The target is a volume per atom of 42.1 Å³ for Rb2Se (antifluorite), with a tolerance of 0.1 Å³. The biaxial strain in the (001) plane is varied, and each setting is calculated with PBEsol in Quantum ESPRESSO. Only the values -0.75, 0, +0.75 and +1.5 % can be sampled in the calculations.

The search begins at 0 %, which gives 41.7 Å³.

The value so far is too low. We know that stretching a crystal usually gives it more volume. The next run therefore used +0.75 %. It gave 42.1 Å³.

This result lies close enough to the target of 42.1 Å³. The search stops after two runs.